### Matching a target shear modulus within crystals that contain lead

Which of 17 crystals that contain lead has a shear modulus of 19 GPa, within 2 GPa? Shear modulus is calculated one candidate at a time with MACE-MPA-0 in MACE. The table gives the formation energy of each candidate, taken from earlier calculations.

```
candidate   structure  formation energy (eV/atom)
TiSnPb2O6        I4mm                      −1.986
CoAuPb4          I422                       0.150
La8SnPb5          I-4                      −0.661
TiSnPb2O6        Pmm2                      −1.997
Pb4TeSeS2         R3m                      −0.511
SrAg4PbO4          C2                      −0.950
BaZn3Pb2O6         C2                      −1.561
Ge3Sn2Pb3        P3m1                       0.219
Si3Sn3Pb4          Cm                       0.232
TaRuPb2O6      P4/mmm                      −1.760
Ti2SnPb3O9         Pm                      −2.161
HfTiPb2O6      P4/mmm                      −2.562
FeSiPb           Ima2                       0.341
BaCa2PbS       P4/mmm                      −1.010
Sr2ZrPbO6       Fm-3m                      −2.565
SnPb2TeSe2       Immm                      −0.473
Rh3Pb2Te2        R-3m                      −0.226
```

In earlier results for crystals that contain lead, the shear modulus is mostly lower when the formation energy is higher. This is used to pick candidates.

1. The first candidate, Pb4TeSeS2, gives 22 GPa.
2. The result is too high, so SnPb2TeSe2 follows, its formation energy higher at −0.473 eV/atom. Result 19 GPa.

This crystal lies within tolerance of the target, and the search is complete.